This search looked for a crystal among 12 crystals that contain cadmium whose formation energy was −0.3632 eV/atom to within 0.0600 eV/atom. Each candidate was calculated separately with PBEsol in VASP 6.6.1. The table below gives the known mean atomic mass of each candidate.

| candidate | structure | mean atomic mass (u) |
|---|---|---|
| Na2Cd3Se3S | R3m | 72.5 |
| ZnCdO2 | P4/nmm | 52.4 |
| CdHgS2 | P6_3mc | 94.3 |
| CdAuSn | P6_3/mmc | 142.7 |
| Y3AlCdS7 | P6_3 | 52.5 |
| Mg2Cd3HgTe6 | C2 | 112.7 |
| Zn3BeCd3Se7 | R3m | 78.2 |
| Rb2CdCl4 | I4/mmm | 60.7 |
| Cd3TeSeS | I4mm | 96.0 |
| ZnCd2Sn3O6 | Cm | 61.9 |
| Zn3Cd2Se2S3 | R3m | 67.5 |
| MnCdPI | Cm | 81.3 |

Earlier results for crystals that contain cadmium showed that those with a higher mean atomic mass mostly had a higher formation energy. This guided the choice of candidates.

The first calculation, for Na2Cd3Se3S, gave −0.6769 eV/atom. To bring the value up toward the target, CdHgS2 was taken next for its higher mean atomic mass of 94.3 u. The result was −0.3936 eV/atom. The search ended with CdHgS2, which gave −0.3936 eV/atom and met the target of −0.3632 eV/atom.